For Ti4Al2CN (P-3m1), we ask which biaxial strain in the (0001) plane gives a volume per atom of 13.519 Å³, with a tolerance of 0.020 Å³, and answer it with PBEsol runs in VASP 6.6.1. Runs can be performed at 0, +0.75, +1.5 and +2.25 %, but not at any intermediate setting.

The first calculation, at 0 %, yields 13.255 Å³. So far the value is too low. We know that stretching a crystal usually gives it more volume, so the search continues with +0.75 % and obtains 13.393 Å³. A linear estimate from the last two results points to about +1.43 %, so we run at +1.5 % and obtain 13.532 Å³. This lies within the tolerance, which completes the search.